Out of 13 crystals of space group R-3, we look for one with a formation energy of -1.65 eV/atom, within 0.08 eV/atom, and compute the formation energy one candidate at a time with PBEsol in GPAW 26.7.0.

Here is the volume per atom for each candidate, taken from earlier calculations.

```
candidate	volume per atom (Å³)
TiSn3O8	10.68
Cr2S3	15.73
La3Ir2	25.58
PdPt3As8	17.88
LaZn2SbO6	13.44
PdPt3Se8	19.27
SnSiO3	13.53
Y2TeO6	16.99
Cr2Te3	22.81
MgRuO3	10.25
Li6MoO6	9.92
MnMo6Se8	19.28
BaCu2Bi2O8	14.50
```

We lean on a trend from earlier results. In crystals of space group R-3, the ones with a larger volume per atom mostly show a higher formation energy, and that tells us where to look. We begin with BaCu2Bi2O8 and get -0.92 eV/atom. The result is above the target, so we go for a smaller volume per atom. With MgRuO3, at 10.25 Å³, we get -1.63 eV/atom. Here we find it: this is the crystal we are after.